# Searching over the biaxial strain in the (0001) plane for a chosen density of TiNbAlC (P-6m2)

Here the goal is a density of 5.17 g/cm³ for TiNbAlC (P-6m2), within 0.01 g/cm³, and the setting to vary is biaxial strain in the (0001) plane. All runs use r2SCAN in VASP 6.6.1. The available runs are at -0.8, 0, +0.8 and +1.6 %, and computing at any other setting was not possible.

A first run at 0 % yields 5.28 g/cm³. Given that stretching a crystal usually lowers its density and that the result is too high, +1.6 % is next. That run returned 5.17 g/cm³. Close enough: the result is within tolerance, and two runs were needed in total.